Among 9 crystals of space group Fddd that contain selenium, one with a density of 9.67 g/cm³ to within 0.07 g/cm³ is sought. Candidates are calculated one after another, using PBEsol in VASP. For each candidate, the mean atomic mass is known in advance. The values are as follows.

```
candidate   mean atomic mass (u)
Cs2NbCuSe4                  92.3
K2VAgSe4                    69.1
Na2SeO4                     27.0
Cs2Pd3Se4                  100.1
Na2Pd3Se4                   75.7
K2Pd3Se4                    79.3
AgAuSe                     127.9
Rb2Pd3Se4                   89.6
Ag2SeO4                     51.2
```

Earlier results for crystals of space group Fddd that contain selenium show that those with a higher mean atomic mass mostly have a higher density. This guides the choice of candidates.

The first candidate is Cs2NbCuSe4, with a calculated density of 4.70 g/cm³. As the result lies below the target, AgAuSe is chosen next for its higher mean atomic mass of 127.9 u. It yields 9.68 g/cm³. AgAuSe meets the target with 9.68 g/cm³, after two runs.